**Screening crystals of three elements for a target maximum zone-centre phonon frequency without LO shift**

Task: find which of 16 crystals of three elements has a maximum zone-centre phonon frequency without LO shift of 575 cm⁻¹, within 30 cm⁻¹. Maximum zone-centre phonon frequency without LO shift calculated one candidate at a time with HSE06 in VASP 6.6.1.

From earlier calculations, mean nearest-neighbour distance is already available for each candidate:

```
candidate                  mean nearest-neighbour distance (Å)
AlAgTe2 (P-4m2)                                         2.6846
HfSiO4 (I4_1/amd)                                       1.7025
HfPdSn (half-Heusler)                                   2.7290
MgAuSb (half-Heusler)                                   2.7996
SrSiO3 (cubic perovskite)                               1.9777
ScInN2 (P4/nmm)                                         2.2424
Mg4TeSe3 (Pm-3m)                                        2.7942
MgHgS2 (R-3m)                                           2.3909
Be4Te3Se (P-4m2)                                        2.3713
GaBN2 (R3m)                                             1.6463
MgGeAs2 (I-42d)                                         2.4801
CsZnP (P-6m2)                                           2.8433
CsZnAs (P-6m2)                                          2.9234
InAsF6 (R-3)                                            1.9050
Mg3HgTe4 (P-43m)                                        2.8015
InSbF6 (R-3)                                            2.0360
```

Earlier results for crystals of three elements show that a larger mean nearest-neighbour distance mostly goes with a lower maximum zone-centre phonon frequency without LO shift. This guides the choice of candidates here.

Run 1, CsZnAs: maximum zone-centre phonon frequency without LO shift 231 cm⁻¹. This is too low, so the next candidate has a smaller mean nearest-neighbour distance: MgHgS2, with 2.3909 Å. It gives 393 cm⁻¹. Estimate by straight line: mean nearest-neighbour distance ≈ 1.7927 Å. Next HfSiO4 (1.7025 Å): 1034 cm⁻¹. A line through the last two points gives mean nearest-neighbour distance near 2.1954 Å. ScInN2, at 2.2424 Å, is nearest. Result 617 cm⁻¹. From the last two results, linearly, target at mean nearest-neighbour distance ≈ 2.2968 Å. Be4Te3Se comes closest with 2.3713 Å and gives 564 cm⁻¹. This crystal fits. No further candidates checked.